Which of 13 crystals of space group C2/m has a density of 7.14 g/cm³, within 0.10 g/cm³? Runs with r2SCAN+D3(BJ) in the unnamed code test one candidate at a time.

Each candidate's mean atomic mass is already available:

| candidate | mean atomic mass (u) |
|---|---|
| HfSnSeS3 | 78.73 |
| CdHgCl4 | 75.80 |
| LiAsI4 | 98.24 |
| In3Cu2 | 94.31 |
| La2AlGaO6 | 47.05 |
| CaMgH4O4 | 13.24 |
| Bi4Sb2Te9 | 148.52 |
| BiI | 167.94 |
| KTi2BiO6 | 43.98 |
| Hf2Te3S | 128.64 |
| SiGe3O8 | 31.16 |
| Ca3V2O8 | 26.93 |
| MgZnO2 | 30.42 |

Earlier results for crystals of space group C2/m show a trend. Those with a higher mean atomic mass mostly have a higher density. This guides the choice of candidates.

The first candidate, La2AlGaO6, gives 6.95 g/cm³.

Too low. So the next candidate has a higher mean atomic mass. This is CdHgCl4, at 75.80 u. Result: 4.98 g/cm³.

This step went away from the target, although the rule of thumb said otherwise. So the mean atomic mass does not explain everything. CdHgCl4 is set aside, and the search continues. As the result is too low, we proceed to Bi4Sb2Te9, whose mean atomic mass of 148.52 u is higher. The calculation gives 7.16 g/cm³.

It meets the target of 7.14 g/cm³ within the tolerance. The search stops after three runs.